At which share of Al replaced by Ga does AlAgTeSe (I2_12_12_1) reach a band gap of 0.95 eV, within 0.04 eV? We answer this with PBEsol calculations in VASP 6.6.1. Only the settings 0, 25, 50, 75 and 100 % are available for runs.

The first run, at 75 %, gives 0.40 eV. The value is below the target. With only one point, the direction is unclear, so we try 50 % and get 0.60 eV.

The linear estimate from the last two runs is about 6 %. At 0 %, the nearest setting available, the result is 0.96 eV. That is close enough to the target of 0.95 eV, and the search stops here.

Each of the runs just described is listed below, in the order in which it was made.

```
share replaced (%)  band gap (eV)
75                           0.40
50                           0.60
0                            0.96
```